Finding the volume per atom that gives La (diamond) a chosen pressure

The aim is to find the volume per atom at which La (diamond) has a pressure of 4.0 GPa, to within 0.7 GPa. Each trial setting is calculated with LDA using VASP 6.6.1. Runs are available at 30.446, 31.83, 33.214, 34.598, 35.982 and 37.366 Å³ and at no other settings.

Starting at 34.598 Å³, we get a result of −0.1 GPa.

The value obtained so far is too low. Since a smaller volume means a higher pressure, the next run uses 30.446 Å³, which gives 10.6 GPa.

At 33.214 Å³, the available setting closest to the linear estimate of 33.0 Å³ from the last two runs, the result is 2.6 GPa.

The target lies between the results at 30.446 Å³ and 33.214 Å³, so the next run is at 31.83 Å³, between them. It gives 6.1 GPa.

No setting reaches the target of 4.0 GPa. It lies between the results for the neighbouring settings 31.83 Å³ and 33.214 Å³, but neither is within the tolerance. The closest is 33.214 Å³, with 2.6 GPa. A straight line between the two results would reach the target at about 32.7 Å³.

Below is a summary of all runs described in this section, in the order in which they were carried out.

<table>
<tr><th>volume per atom (Å³)</th><th>pressure (GPa)</th></tr>
<tr><td>34.598</td><td>−0.1</td></tr>
<tr><td>30.446</td><td>10.6</td></tr>
<tr><td>33.214</td><td>2.6</td></tr>
<tr><td>31.83</td><td>6.1</td></tr>
</table>